At what strain along [1-100] under uniaxial stress does the transverse strain of InP (wurtzite) reach 0.250 % within 0.050 %? Runs with GFN1-xTB in tblite settle this. Calculations are available only at -1.6, -0.8, +0.8 and +1.6 %, so the answer must be chosen from these settings.

The first run, at +1.6 %, gives -0.489 %.

It is known that a crystal that is stretched in one direction usually shrinks across it. The present value is too low, so the search moves to +0.8 % and obtains -0.243 %.

A linear estimate from the last two results puts the target at about -0.80 %, so the run is made at -0.8 %, the closest setting available, and gives 0.252 %.

The result is within the tolerance, which ends the search after three runs.